Using r2SCAN in GPAW 26.7.0, we search for the strain along [010] under uniaxial stress at which the mean nearest-neighbour distance of Sc2GeTe3Se (Imm2) equals 2.8088 Å within 0.0010 Å. Calculations can be run at -1.6, 0, +0.8 and +1.6 % and at no other settings.

The first run, at 0 %, gives 2.7990 Å. The value is too low. With one run the direction is unknown, so we try +0.8 %, which gives 2.7919 Å. By a straight line through the last two points, the target lies near -1.10 %. At -1.6 %, the closest available, the result is 2.8095 Å. The result meets the target of 2.8088 Å within tolerance, and the search is complete.

Runs to date, in order of execution:

| strain (%) | mean nearest-neighbour distance (Å) |
|---|---|
| 0 | 2.7990 |
| 0.8 | 2.7919 |
| -1.6 | 2.8095 |